**Locating the share of Sb replaced by Bi at which Ga3InSb3P (R3m) reaches a target mean nearest-neighbour distance**

Search over share of Sb replaced by Bi for Ga3InSb3P (R3m). Goal: mean nearest-neighbour distance 2.5727 Å ± 0.0020 Å. Each run uses PBE in VASP. The available settings are limited to 0, 33.3, 66.7 and 100 %.

Starting at 100 %, the calculation gives 2.6156 Å. Run one sat at the edge of the available settings and came out too high. With one side left to search, 66.7 % is next. Result: 2.6018 Å. Not far enough yet. Continuing in the same direction to 33.3 %: 2.5870 Å. A straight line through the last two runs reaches the target at about 1 %. The nearest available setting, 0 %, gives 2.5723 Å. This is within tolerance. The search ends.

Complete run log, in sequence:

```
share replaced (%)  mean nearest-neighbour distance (Å)
100                                              2.6156
66.7                                             2.6018
33.3                                             2.5870
0                                                2.5723
```